This brief searches 12 crystals that contain copper for one whose bulk modulus is 150 GPa, to within 4 GPa. Each candidate is calculated in turn with EAM, using LAMMPS 22 Jul 2025. Earlier calculations give the volume per atom for every candidate, as shown in the table.

| candidate | volume per atom (Å³) |
|---|---|
| Ti2AlCu (P3m1) | 16.33 |
| Al5Cu (Cmmm) | 14.37 |
| TiAl2Cu (R3m) | 15.92 |
| Cu9Au2Pt (P-3m1) | 12.62 |
| CoCu (P4/mmm) | 11.43 |
| CuAu2Pt3 (C2/m) | 14.91 |
| Al2Ni2CuAg5 (Pm) | 15.48 |
| Al2Cu3Ag (P3m1) | 14.54 |
| Cu2AgAu (I4/mmm) | 14.59 |
| Co9Cu (Amm2) | 11.19 |
| Co2Ni2CuPd3 (Pmm2) | 12.74 |
| Fe5Cu3 (R-3m) | 11.89 |

For crystals that contain copper, earlier results suggest that the volume per atom and the bulk modulus tend to move in opposite directions. Candidates with a larger volume per atom are therefore expected to have a lower bulk modulus. We start with Co9Cu, which gives 182 GPa. This is too high, so a crystal with a larger volume per atom is tried next: Cu9Au2Pt, whose volume per atom is 12.62 Å³. It gives 100 GPa. Next comes Fe5Cu3, whose volume per atom of 11.89 Å³ is closest to the linear estimate of 11.75 Å³. Its result is 126 GPa. A linear estimate from the last two results places the target near a volume per atom of 11.22 Å³. The closest remaining candidate is CoCu (11.43 Å³), which yields 147 GPa. This crystal meets the target within the tolerance, which ends the search after four runs.